Memo: minimum direct gap requirement and candidate selection among crystals of three elements

Target: a minimum direct gap of 0.545 eV, within 0.070 eV, among 13 crystals of three elements. Each candidate is calculated in turn with PBE in the unnamed plane-wave code.

For each candidate, the formation energy is already known from earlier calculations:

```
candidate         formation energy (eV/atom)
HfSn3O8 (Immm)                       -2.0531
LuScO3 (R-3c)                        -3.2873
Ti2Sn3O10 (Cmm2)                     -2.1479
Li7InO4 (C2/m)                       -1.4069
Ca2In2O5 (Ima2)                      -2.1066
Sc4InN5 (R-3m)                       -1.4310
ZnHgS2 (Cm)                          -0.4595
SrSnO3 (Cmcm)                        -2.1478
NbCu3S4 (P-43m)                      -0.6246
V3In3N8 (P-6)                        -0.1844
Pb2SeS (R-3m)                        -0.5601
MgZn2S3 (Pmm2)                       -1.0152
Hf4SeS7 (R3m)                        -1.5348
```

Among crystals of three elements, a higher formation energy has mostly gone with a smaller minimum direct gap in earlier results, and the search uses this as a guide. First up is LuScO3, at 3.080 eV. The value is above target. A higher formation energy should help, so ZnHgS2 (formation energy -0.4595 eV/atom) was run next and gives 0.476 eV. Target of 0.545 eV met. This crystal is the one the search was after.